At which share of P replaced by As does the Young's modulus of ThP (CsCl type) come to 104.0 GPa? The answer is found by calculations with r2SCAN in the unnamed plane-wave code. A deviation of up to 0.5 GPa is accepted. Calculations are restricted to the settings 0, 25, 50, 75 and 100 %.

Run one uses 50 %. It yields 101.0 GPa. The value is too low. One run is not enough to know which way to go. A second run at 100 % provides this. It gives 96.6 GPa.

The linear estimate through the two latest points is 16 %. Rounded to an available setting, this is 25 %. The calculation there gives 103.7 GPa. This value lies within the tolerance. The search is complete after three runs.